### Searching among crystals that contain oxygen for a given volume per atom

Which of 8 crystals that contain oxygen has a volume per atom of 11.2 Å³, to within 0.7 Å³? The volume per atom is calculated with PBE in VASP, one candidate at a time.

For every candidate the mean atomic mass is known beforehand, as listed here.

```
candidate,structure,mean atomic mass (u)
Zn2O,cubic Laves,49
InCd3O,P4mm,94
K3CO,Pm-3m,29
Li3ZrO,P-3m1,26
MgSiH6O6,P2_1,11
SrZrO2,Cmmm,53
Hg2O,Pnnm,139
In3SbO4,P-43m,66
```

Earlier results for crystals that contain oxygen show that those with a higher mean atomic mass mostly have a larger volume per atom. We use this to guide the choice.

For the first candidate, K3CO, we obtain a volume per atom of 28.6 Å³. Since the value is too high, we choose MgSiH6O6, with a lower mean atomic mass of 11 u, and obtain 7.1 Å³. A linear estimate from the last two results points to a mean atomic mass of roughly 14 u. Among those not yet tried, Li3ZrO lies nearest with 26 u, and we obtain 17.6 Å³. After three runs, the position is as follows. The search rule and the values already obtained place the wanted mean atomic mass between 11 u and 26 u, yet no remaining candidate lies within those limits. The nearest we came was MgSiH6O6, with 7.1 Å³.